Among 8 crystals that contain platinum, we are looking for a Fermi velocity of 10.4 ×10⁵ m/s, within 0.3 ×10⁵ m/s, calculating one candidate after another with RPBE in VASP.

For guidance we have the mean atomic mass of all candidates, as follows:

```
candidate             mean atomic mass (u)
Ga2Pt (antifluorite)                   112
Al2PtIr (P4/mmm)                       110
FeNi2Pt (P3m1)                          92
PtIrSi2 (P4/mmm)                       111
Pt2Si (I4/mmm)                         139
PtSi (CsCl type)                       112
PtGe (zinc blende)                     134
PtWSi (half-Heusler)                   136
```

Previous calculations on crystals that contain platinum show a pattern: where the mean atomic mass is higher, the Fermi velocity is mostly higher as well. This steers our choice.

The search opens with PtSi. Its Fermi velocity is 9.1 ×10⁵ m/s. The value is too low, so we went for PtGe, which has a higher mean atomic mass of 134 u. It gives 8.9 ×10⁵ m/s. The rule of thumb did not hold for PtGe, whose result is further from the target. Other factors besides the mean atomic mass play a part, so we keep going. To bring the value up to the target, we chose a crystal with a higher mean atomic mass, namely Pt2Si at 139 u. The result is 10.4 ×10⁵ m/s. This is the one we were looking for, found after three runs.